## Screening crystals of two elements by density

We look for a crystal with a density of 2.3 g/cm³, within 0.4 g/cm³. There are 12 crystals of two elements to choose from. Each candidate is calculated on its own, with PET-OMat-S in UPET 0.3.1. The mean atomic mass of each candidate is already known. It is listed below.

| candidate | structure | mean atomic mass (u) |
|---|---|---|
| CoNi2 | C2/m | 58.77 |
| InBi | R-3m | 161.90 |
| Nb3Al | Immm | 76.43 |
| Mg3P2 | P-3m1 | 26.97 |
| RhRu5 | P-3m1 | 101.38 |
| Si3C | P2_1/m | 24.07 |
| RhRu | Cmmm | 101.99 |
| TiMo2 | Fmmm | 79.92 |
| La4Bi3 | I-43d | 168.94 |
| CoRh | P2/m | 80.92 |
| Ge5Sn3 | Cm | 89.91 |
| BSb | R-3m | 66.28 |

We use a trend from earlier results. In crystals of two elements, a higher mean atomic mass usually comes with a higher density. The search begins with CoRh, which gives 10.6 g/cm³. The result is too high. Next comes a crystal with a lower mean atomic mass. We take Si3C (24.07 u) and get 2.6 g/cm³. The search ends here, after two runs. This is the crystal we looked for.